Biaxial strain in the (001) plane and the band gap of Ba3HfSn2O9 (P4/mmm)

For Ba3HfSn2O9 (P4/mmm), the biaxial strain in the (001) plane is varied until the band gap lies within 0.02 eV of 1.44 eV. The band gap at each setting is calculated with PBE in VASP. Runs are available only at -3, -2, -1 and 0 %.

Run 1 at 0 %: 1.23 eV. A run at one limit of the range gave a value that is too low. The search can only move inward from there. Next comes −1 %, with a result of 1.33 eV. A linear estimate from the last two runs puts the target near −2.1 %. The closest setting available is −2 %, and it yields 1.44 eV. The value falls inside the tolerance, and the search ends here.